Runs in the unnamed plane-wave code with r2SCAN are used to find the biaxial strain in the (110) plane at which the volume per atom of ZrSiO4 (I4_1/amd) comes to 11.030 Å³, to within 0.030 Å³. No setting other than 0, +1.5, +3 and +4.5 % can be run.

Starting at 0 %, the value comes out at 10.948 Å³.
So far the result is too low. It is known that stretching a crystal usually gives it more volume. The search therefore moves to +1.5 %, which gives 11.078 Å³.
The search ends without a match. 0 % and +1.5 % are neighbours among the available settings, and their results bracket 11.030 Å³, yet both fall outside the tolerance. The closer one is +1.5 %, with 11.078 Å³. Linear interpolation puts the target at about +0.9 %.